At which biaxial strain in the (100) plane does the volume per atom of GaInSbAs (Pmm2) reach 28.91 Å³, to within 0.09 Å³? Calculations with PBEsol in ABINIT are used to find out. Only the settings -2.4, -1.2, 0, +1.2 and +2.4 % are available for calculation.

The search starts at 0 %. The result there is 28.40 Å³.

As things stand the result is too low. We know that stretching a crystal usually gives it more volume, and this points towards +2.4 %. That setting gives 29.31 Å³.

The last two points, joined by a straight line, reach the target at about +1.3 %. The closest available setting, +1.2 %, gives 28.87 Å³.

This is within the tolerance of the target, and the search is complete.

Below, the runs just described are listed in the order in which they took place.

```
strain (%)  volume per atom (Å³)
0                          28.40
2.4                        29.31
1.2                        28.87
```